Target shear modulus: candidates among crystals that contain gallium

The task is to find a shear modulus of 24.59 GPa, within 3.00 GPa, among 13 crystals that contain gallium. Candidates are calculated one at a time using r2SCAN in VASP. The table lists the mean nearest-neighbour distance for each candidate, taken from earlier calculations.

\begin{tabular}{lr}
\hline
candidate & mean nearest-neighbour distance (Å) \\
\hline
Al3GaRu2 (C2) & 2.5643 \\
Ga2SbAs (P3m1) & 2.5125 \\
Ga6SbAsP4 (C222) & 2.4026 \\
GaIr (CsCl type) & 2.6233 \\
MgGa2O4 (spinel) & 1.9768 \\
AlGaBi2 (P3m1) & 2.7580 \\
TiGa3N4 (Pm-3m) & 2.1312 \\
Ga4SbN3 (P6\_3mc) & 2.0696 \\
Ga2BAsP2 (I-4m2) & 2.2278 \\
YGa2InN4 (P2/m) & 2.1727 \\
Ga3SbAs2 (P3m1) & 2.4907 \\
GaAs (wurtzite) & 2.4511 \\
GaB3Sb4 (Amm2) & 2.3332 \\
\hline
\end{tabular}

In earlier results for crystals that contain gallium, the mean nearest-neighbour distance and the shear modulus mostly moved in opposite directions, with a larger mean nearest-neighbour distance matching a lower shear modulus. This informs which candidate comes next. We begin with TiGa3N4, which gives 119.31 GPa. Too high. The next choice is GaIr, whose mean nearest-neighbour distance of 2.6233 Å is larger, and its result is 59.01 GPa. To bring the value down, the next candidate has a larger mean nearest-neighbour distance. This is AlGaBi2 at 2.7580 Å, giving 24.93 GPa. This crystal falls within the tolerance and is therefore the match. The search took three runs.